The workflow varies the pressure for SiTeO4 (Cmmm). It stops when the calculated band gap is within 0.01 eV of 0.29 eV. All runs use PBE+D3(BJ) in CP2K. Calculations are restricted to the settings 0, 5, 10 and 15 GPa.

The search starts at 5 GPa. The result is 0.37 eV.
The target is lower than this result. A second point is needed to find the direction. At 15 GPa, the value is 0.22 eV.
Fitting a straight line to the last two runs gives an estimate of 10.3 GPa. The run is made at 10 GPa, the nearest available setting. The result is 0.29 eV.
This meets the tolerance. The workflow ends the search.

The runs described above are listed below in chronological order.

| pressure (GPa) | band gap (eV) |
|---|---|
| 5 | 0.37 |
| 15 | 0.22 |
| 10 | 0.29 |